Using Quantum ESPRESSO 7.5 with PBEsol, we searched for the biaxial strain in the (0001) plane that brought the band gap of MgGeN2 (R-3m) to 2.17 eV, within a tolerance of 0.03 eV. Only the settings -1.5, 0, +1.5 and +3 % were available for the calculations.

At 0 %, the initial run resulted in 2.37 eV.

As the value lay above the target and its dependence on the setting was not yet known, a second point at +1.5 % was calculated. It gave 2.17 eV.

This value fell within the tolerance, so the search was concluded after two runs.